The question was at which biaxial strain in the (001) plane the density of Cd5Se2S3 (Cm) reached 5.327 g/cm³, within 0.010 g/cm³. We answered it with PET-OMAD-S calculations in UPET 0.3.1. Runs were possible only at -3, -1.5, 0, +1.5 and +3 %.

We started at +3 %. The result was 5.110 g/cm³. Stretching a crystal usually lowers its density. The value so far was too low, so this fixed the side to search. We ran 0 % and obtained 5.207 g/cm³.

We drew a straight line through the last two results. It hit the target near −3.7 %. We ran the closest setting, −3 %, and got 5.330 g/cm³. That fell within the tolerance. No further run was needed.